Target: a refractive index of 1.59 (within 0.03) among 10 crystals with the fluorite structure. Candidates are calculated one at a time with PBEsol using VASP. The table lists the minimum direct gap of every candidate, taken from earlier calculations.

| candidate | minimum direct gap (eV) |
|---|---|
| SrF2 | 7.0 |
| SnF2 | 3.3 |
| BeF2 | 7.5 |
| SrH2 | 2.6 |
| CaCl2 | 4.7 |
| MgF2 | 7.0 |
| HfO2 | 3.7 |
| CeO2 | 2.1 |
| CaF2 | 7.5 |
| SiO2 | 1.9 |

The candidates are crystals with the fluorite structure. Earlier results for crystals with the fluorite structure indicate that a larger minimum direct gap mostly comes with a lower refractive index, and this guides which candidate is tried.

Starting with SiO2, the calculated refractive index is 2.09. Too high: the search moves to a larger minimum direct gap, choosing HfO2 (3.7 eV). The result is 2.31. HfO2 goes against the expected trend and lands further from the target. The minimum direct gap alone does not decide, and the search goes on. The next candidate, BeF2, has a larger minimum direct gap of 7.5 eV and gives 1.60. The value lies within the tolerance, so this crystal is the answer to the search.